Matching a desired band gap within a set of crystals that contain germanium

Which of 10 crystals that contain germanium reaches a band gap of 1.08 eV, within 0.10 eV? To answer this, I computed the band gap of one candidate at a time with HSE06 in VASP. The crystal structures were relaxed beforehand with r2SCAN.

I list below the mean atomic mass of each candidate, which is known in advance.

```
candidate       structure  mean atomic mass (u)
ZnCu2GeTe4           Aem2                 96.94
TiSiGe2O8            Pmmn                 29.10
HfGeO4               Cmmm                 52.52
GeC                   R3m                 42.32
Si5Ge3              P-43m                 44.79
Si4Ge11Sn              Pm                 64.37
HfNiGe       half-Heusler                103.27
Hf2Ge              I4/mcm                143.20
Mg2Ge2AsP3             C2                 45.21
Sc4Au4GeSn3         P-43m                116.37
```

Earlier results for crystals that contain germanium show that those with a higher mean atomic mass mostly have a smaller band gap. I used this trend to guide the choice of candidates.

1. My first calculation was for ZnCu2GeTe4, giving 0.00 eV.
2. That is too low. Moving to a lower mean atomic mass, I calculated Si4Ge11Sn, whose mean atomic mass is 64.37 u, and found 0.66 eV.
3. A linear estimate from the last two results places the target near a mean atomic mass of 43.64 u. The nearest remaining candidate is Si5Ge3, with 44.79 u, which gave 1.08 eV.

This agrees with 1.08 eV within the tolerance, so no further candidates needed to be examined.